## Search over strain along [11-20] under uniaxial stress for a target phonon-limited electron mobility at 300 K across the stress of AlBPN (P3m1)

It is to be determined at which strain along [11-20] under uniaxial stress the phonon-limited electron mobility at 300 K across the stress of AlBPN (P3m1) is 368 cm²/(V s), with a tolerance of 1 cm²/(V s). PBEsol calculations in Quantum ESPRESSO 7.5 are used for this. The mobility also draws on other calculations: HSE06 bands from VASP, and GGA electron–phonon couplings from Quantum ESPRESSO. The choice of setting is confined to -1, -0.5, 0, +0.5 and +1 %, as runs cannot be performed anywhere else.

A first run was made at 0 %, giving 381 cm²/(V s).

As the value is too high and the direction could not yet be judged, a second run was carried out at +1 %. A value of 368 cm²/(V s) was obtained.

As the target is reached within the tolerance, the search is stopped. Two runs were made in all.